Which of 13 crystals of space group P6/mmm has a maximum zone-centre phonon frequency without LO shift of 279.3 cm⁻¹, within 40.0 cm⁻¹? To find out, we calculate the maximum zone-centre phonon frequency without LO shift with PET-OMAD-S in UPET, one candidate at a time.

For each candidate we already know the mean atomic mass, as the following table shows.

| candidate | mean atomic mass (u) |
|---|---|
| TiB2 | 23.16 |
| RbIn3Se2 | 97.98 |
| WMoO6 | 46.97 |
| TaGa2 | 106.80 |
| SrCu5 | 67.56 |
| LuYIr6B4 | 121.70 |
| ReMoO6 | 47.27 |
| KYAu10 | 174.81 |
| KYCu10 | 63.62 |
| KYAg10 | 100.56 |
| LuH2Cl | 53.11 |
| CdAgC12 | 26.03 |
| ReSeO6 | 45.15 |

A useful guide here comes from earlier results for crystals of space group P6/mmm. In these, a higher mean atomic mass is mostly found together with a lower maximum zone-centre phonon frequency without LO shift, and we chose candidates accordingly.

The calculation for ReMoO6, the first candidate, gives 964.9 cm⁻¹. This is too high, so we next take a crystal with a higher mean atomic mass: TaGa2, whose mean atomic mass is 106.80 u. It gives 222.9 cm⁻¹. The last two results define a straight line, which meets the target at a mean atomic mass of about 102.28 u. Of the remaining candidates, KYAg10 with 100.56 u is nearest to this, and it gives 230.9 cm⁻¹. The result is below the target. Following the rule of thumb, we turn to a lower mean atomic mass and try RbIn3Se2 (97.98 u), which gives 136.9 cm⁻¹. The result for RbIn3Se2 does not fit the rule of thumb, since it lies further from the target than before. More than the mean atomic mass must play a part, so we keep searching. Since we are below the target, we look for a lower mean atomic mass. For SrCu5 it is 67.56 u, and the result is 243.6 cm⁻¹. So this is the crystal that was sought, and the search ends at this point.